# Screening crystals that contain fluorine by band gap

Target: a band gap of 4.256 eV, within 0.200 eV. Candidates: 12 crystals that contain fluorine. Each is calculated in turn with PBEsol, using FLEUR. Relaxation of the structures was done first, with r2SCAN.

Already known for every candidate is its mean atomic mass:

| candidate | structure | mean atomic mass (u) |
|---|---|---|
| NaBiF4 | R-3m | 51.3 |
| Rb2KInF6 | Fm-3m | 43.9 |
| La2HS2F | P-6m2 | 60.3 |
| RbBiF4 | R-3m | 61.7 |
| KBiF4 | R-3m | 54.0 |
| Rb2KAlF6 | Fm-3m | 35.1 |
| NaPF6 | Fm-3m | 21.0 |
| YOF | half-Heusler | 41.3 |
| CsBiF4 | R-3m | 69.6 |
| CsHgF3 | cubic perovskite | 78.1 |
| Ca3PbF8 | Pm-3m | 40.0 |
| LaOF | R-3m | 58.0 |

Since earlier results for crystals that contain fluorine mostly pair a higher mean atomic mass with a smaller band gap, the search is guided by the mean atomic mass. The first candidate is KBiF4. Its band gap comes out as 4.642 eV. The value exceeds the target, so the choice moves to a higher mean atomic mass. La2HS2F (60.3 u) gives 1.858 eV. A straight line through the last two results puts the target at a mean atomic mass of about 54.9 u. Of those left, LaOF (58.0 u) is nearest and gives 4.174 eV. This is the crystal sought, and the search stops here after three runs.